**Search over share of As replaced by N for a prescribed maximum zone-centre vibration frequency in GaAs (zinc blende)**

The aim is to find the share of As replaced by N at which the maximum zone-centre vibration frequency of GaAs (zinc blende) equals 508.86 cm⁻¹ to within 20.00 cm⁻¹. Calculations were performed with PET-OMAD-S in UPET. Within this data set, the setting takes the values 0, 25, 50, 75 and 100 % only.

A first run was made at 100 %. It gives 656.22 cm⁻¹. A value that is too high at the very end of the range leaves only the settings on one side to be tried, and the search accordingly moved to 50 %, where the result was 470.54 cm⁻¹. With the target between the values at 50 % and 100 %, the next setting is 75 %. The result is 522.50 cm⁻¹. This is within the tolerance, and the search ends after three runs. The setting that would give exactly 508.86 cm⁻¹, interpolated between the runs, is about 68.4 %.